Among 10 crystals of space group P3m1, is there one whose volume per atom comes to 21.668 Å³, within 0.800 Å³? The volume per atom of each candidate is worked out in turn, using r2SCAN+rVV10 in the unnamed code.

The table below gives the mean atomic mass, already known, for each of the candidates.

\begin{tabular}{lr}
\hline
candidate & mean atomic mass (u) \\
\hline
Al4In2Sb3N3 & 62 \\
SiPb3C2 & 112 \\
MgSiGe2O5 & 31 \\
GaGeBi3Se7 & 110 \\
CdZnS2 & 60 \\
Si3PbC4 & 42 \\
Pb3I5Br & 148 \\
NbSeS & 68 \\
Bi2TeSe & 156 \\
Ga5SbTe7Se2 & 101 \\
\hline
\end{tabular}

The choice is guided by what earlier results show for crystals of space group P3m1: those with a higher mean atomic mass mostly also have a larger volume per atom.

1. The search opens with Bi2TeSe, and the result is 32.396 Å³.
2. The last result is too high. Going to a lower mean atomic mass means Ga5SbTe7Se2, with 101 u, and its result is 26.748 Å³.
3. A linear estimate from the two latest results places the target at about 52 u in mean atomic mass. CdZnS2, at 60 u, is the closest remaining candidate, giving 22.079 Å³.

This crystal is the one the search set out to find.